Here the biaxial strain in the (0001) plane is varied until the phonon-limited electron mobility at 300 K in the strained plane of InAgO2 (R-3m) comes to 267 cm²/(V s), allowing 3 cm²/(V s) either way. Each run is a PBEsol calculation in Quantum ESPRESSO 7.5. Mobilities combine HSE06 bands (VASP) with GGA electron–phonon couplings (Quantum ESPRESSO). The set of settings is fixed at 0, +1.5, +3 and +4.5 %, and runs outside that set are not possible.

The first calculation is at +1.5 % and yields 291 cm²/(V s). Too high so far. To see which way the value moves, a second run at +4.5 % is needed, and it gives 245 cm²/(V s). From a straight line through the two most recent results, the target should be at about +3.1 %. The run at +3 %, as close as possible to that, gives 268 cm²/(V s). This is within tolerance. The answer is +3 %, with 268 cm²/(V s) against the target of 267 cm²/(V s), found in three runs.